Adjusting the biaxial strain in the (001) plane to set the in-plane stress of FeNi (P4/mmm)

Let us ask at what biaxial strain in the (001) plane the in-plane stress of FeNi (P4/mmm) equals 0.354 GPa, allowing a tolerance of 0.060 GPa. The answer comes from calculations with CHGNet 0.3.0, made in the chgnet package. For this question the available settings are -1, -0.5, +0.5 and +1 %, and the answer must be drawn from among them.

Starting at -1 %, we find -0.809 GPa. It helps here to recall that more stretching needs more tensile stress. The value obtained so far is too low, so the next run uses -0.5 %, on the side this indicates, and yields -0.370 GPa.

The last two runs, joined by a straight line, point to roughly +0.32 %. At +0.5 %, the nearest available setting, the result is 0.201 GPa. A straight line through the last two runs reaches the target at about +0.77 %. The nearest setting available is +1 %, which gives 0.393 GPa. This is close enough to the target, and no further run is needed.

It is useful to see the whole sequence at once, and the table below gives each run in the order in which it was made.

| strain (%) | in-plane stress (GPa) |
|---|---|
| -1 | -0.809 |
| -0.5 | -0.370 |
| 0.5 | 0.201 |
| 1 | 0.393 |